Worked example: choosing from crystals of space group Pm that contain tin by density

The task is to find, among 8 crystals of space group Pm that contain tin, a crystal whose density is 9.5 g/cm³ within 0.1 g/cm³. Each candidate is calculated in turn with WC, using SIESTA. For every candidate the mean atomic mass is known beforehand, as listed here.

```
candidate      mean atomic mass (u)
Cu2AgAuPd2Sn2                 110.3
Hf2SiSnO8                      52.6
Ni3Cu3Sn2                      75.5
Cu2AgAu2PdSn2                 121.6
Ge3Sn3N8                       49.0
Ni3Ag3Sn2                      92.1
Cu2AgPd3Sn2                    99.0
Ni3PdSi2Sn2                    72.0
```

For crystals of space group Pm that contain tin, earlier results indicate that the density is mostly higher where the mean atomic mass is higher. We let this steer the search.

We begin with Cu2AgPd3Sn2, and its density is found to be 10.5 g/cm³. That is too high, so we turn to a crystal with a lower mean atomic mass: Ni3Cu3Sn2, whose mean atomic mass is 75.5 u. It gives 9.5 g/cm³. This is the crystal we were looking for, so the search ends here.